# Search among crystals that contain hafnium for a target Debye temperature

Among 12 crystals that contain hafnium, a crystal with a Debye temperature of 532 K, to within 10 K, was sought. Candidates were calculated one after another with PET-OMAD-S, using UPET. The following table records the mean nearest-neighbour distance of the candidates, taken from calculations made earlier.

```
candidate	mean nearest-neighbour distance (Å)
HfTiC2 (Cm)	2.1862
HfSnSe (P4/nmm)	2.7772
HfNb5C3N3 (Cm)	2.1838
ScHfCo4Si4 (Cmmm)	2.3454
HfN (rock salt)	2.2485
Zr3Hf3Al6C10 (P3m1)	2.1309
Hf2Ti2CN3 (R3m)	2.1746
ZrHf2NbN4 (Cmmm)	2.2363
Zr2Hf2N3 (R3m)	2.2448
HfTaSi4 (F222)	2.5829
ZrHfNi2Sn2 (P-4m2)	2.6204
Hf3CN2 (P6_322)	2.2701
```

Earlier results for crystals that contain hafnium showed that those with a larger mean nearest-neighbour distance mostly had a lower Debye temperature, and this guided the choice of candidates.

Zr2Hf2N3 was calculated first, and its Debye temperature was found to be 427 K. The value lay below the target, so the search moved to a smaller mean nearest-neighbour distance. For Zr3Hf3Al6C10, with 2.1309 Å, the calculation gave 665 K. A straight line through the last two results put the target at a mean nearest-neighbour distance of about 2.1946 Å. Of the candidates left, HfTiC2 came nearest, at 2.1862 Å, and it gave 611 K. Being too high, the result led to the choice of ZrHf2NbN4, a crystal with a larger mean nearest-neighbour distance of 2.2363 Å, which yielded 530 K. This result identified the crystal that had been sought, after four runs.